Screening of crystals of space group Pmmn that contain oxygen for a target band gap

The objective was a band gap of 2.756 eV, within 0.090 eV, from one of 11 crystals of space group Pmmn that contain oxygen. Candidates were calculated one after another in GPAW 26.7.0 with r2SCAN. Known values of the mean atomic mass for the candidates are tabulated below.

| candidate | mean atomic mass (u) |
|---|---|
| NaV2O5 | 25.61 |
| Ta2O5 | 63.13 |
| SiGe2SnO8 | 35.00 |
| SiGeSn2O8 | 38.84 |
| Nb2O5 | 37.97 |
| CsRbO2 | 62.59 |
| ZnSnO2 | 54.02 |
| ZrHfO4 | 55.62 |
| RbV2O5 | 33.42 |
| MgCu2O3 | 33.23 |
| V2O5 | 25.98 |

The choice was guided by earlier results for crystals of space group Pmmn that contain oxygen, among which a higher mean atomic mass mostly went with a larger band gap.

1. The search started with MgCu2O3, which gave 0.000 eV.
2. The value was below the target. CsRbO2 followed, with a higher mean atomic mass of 62.59 u, and yielded 2.242 eV.
3. Too low. The next candidate, Ta2O5, had a higher mean atomic mass (63.13 u) and gave 2.763 eV.

This crystal matched the requirement, and the search ended after three runs.